### Screening crystals that contain hafnium by elastic constant C12

Which of 10 crystals that contain hafnium has an elastic constant C12 of 156.10 GPa, to within 4.00 GPa? The elastic constant C12 is calculated for one candidate at a time, with PET-OMat-S in UPET.

Earlier calculations have already provided the formation energy for all the candidates, which are listed here.

| candidate | structure | formation energy (eV/atom) |
|---|---|---|
| Hf4AlGeC2 | P-6m2 | −0.79 |
| Hf3Ge3N8 | P-6 | −0.75 |
| HfMoN2 | P312 | −0.96 |
| Hf4TiNbN6 | P3m1 | −1.66 |
| Hf4Zn3 | P6/mmm | −0.17 |
| Hf5GeN8 | R-3m | −1.33 |
| Hf3N4 | Fd-3m | −1.72 |
| ZrHf2MoN4 | P4mm | −1.42 |
| ZrHf2CN2 | I4/mmm | −1.56 |
| SrHfSb2 | R-3m | −0.72 |

Among crystals that contain hafnium, a higher formation energy has mostly gone with a lower elastic constant C12 in earlier results. This helps us decide which candidate to try.

Our first candidate, Hf4AlGeC2, gives 85.54 GPa.

Since the value is too low, we try Hf5GeN8, whose formation energy is lower at −1.33 eV/atom. The result is 155.67 GPa.

The target of 156.10 GPa is met within the tolerance, so this is the crystal we wanted.